# Finding the pressure that gives SiO2 (rutile) the wanted band gap

Using PBEsol in Elk, we look for the pressure at which the band gap of SiO2 (rutile) equals 5.50 eV to within 0.02 eV. Keep in mind that calculations are available only at 0, 2, 4 and 8 GPa, so the answer has to be one of these settings.

We start at 0 GPa and obtain 5.31 eV. A value that is too low at an extreme setting leaves only one direction open. Accordingly, 2 GPa was examined next, and it gave 5.41 eV. From the last two runs, a linear estimate gives roughly 3.8 GPa. The closest available choice is 4 GPa, where we find 5.51 eV. That is close enough to the target of 5.50 eV, and the search ends after three runs.